Locating the pressure at which Mo (bcc) reaches the wanted mean nearest-neighbour distance

At which pressure does the mean nearest-neighbour distance of Mo (bcc) come to 2.719 Å, within 0.001 Å? We answer this with PBE runs in VASP. The setup allows runs at 0, 1.5, 3 and 6 GPa and at no other settings.

First run at 0 GPa: 2.739 Å. The value so far is too high. Since pressure usually brings the atoms closer together, the next run moves to 1.5 GPa, which gives 2.734 Å.

From the last two runs a straight line gives roughly 6.0 GPa. We take 6 GPa as the nearest setting. Result: 2.719 Å. The value is close enough to 2.719 Å, so the search closes after three runs.